### Tuning the volume per atom of Cs3I2Br (C2/m) by pressure

We searched for the pressure that brought the volume per atom of Cs3I2Br (C2/m) to 37.7 Å³, to within 0.5 Å³, using PBEsol calculations in VASP. Only a fixed set of settings was available for the simulations: 0, 1.5, 3 and 6 GPa.

The search began at 0 GPa, which gave 43.5 Å³. With the current value too high, the search drew on a basic fact: pressure lowers the volume per atom. Following it, the next run was made at 1.5 GPa and gave 39.8 Å³. According to a linear estimate from the last two points, the target lay at about 2.4 GPa. The run at 3 GPa, the nearest setting, gave 37.5 Å³. With that, the target of 37.7 Å³ was met, and the search stopped.